Among 13 crystals of space group Cmcm, one with a volume per atom of 7.0 Å³ (tolerance 0.6 Å³) is sought. Each candidate is calculated in turn with PBE in VASP. Candidates with their known mean atomic mass:

\begin{tabular}{lr}
\hline
candidate & mean atomic mass (u) \\
\hline
PrTb2Co2Ge3 & 99.3 \\
V7CrAs2P4 & 48.7 \\
NaNbO3 & 32.8 \\
SrGa3Ni & 71.1 \\
CoRuH3 & 32.6 \\
RbSmFeS3 & 64.6 \\
CaIn4Fe & 92.5 \\
Fe3BP & 41.9 \\
SrMgTeO & 63.9 \\
Dy2CoSi3Ge & 77.3 \\
TmGa3Co & 87.4 \\
Mn3FeB3 & 36.2 \\
BaNi5Sb3 & 88.5 \\
\hline
\end{tabular}

The choice is guided by earlier results for crystals of space group Cmcm: a higher mean atomic mass mostly means a larger volume per atom.

1. For PrTb2Co2Ge3, tried first, the volume per atom comes out at 19.9 Å³.
2. The result is too high. V7CrAs2P4, with the lower mean atomic mass of 48.7 u, follows and gives 13.7 Å³.
3. Too high, hence CoRuH3, with mean atomic mass 32.6 u, which is lower. It gives 6.9 Å³.

This is the crystal sought. The search took three runs.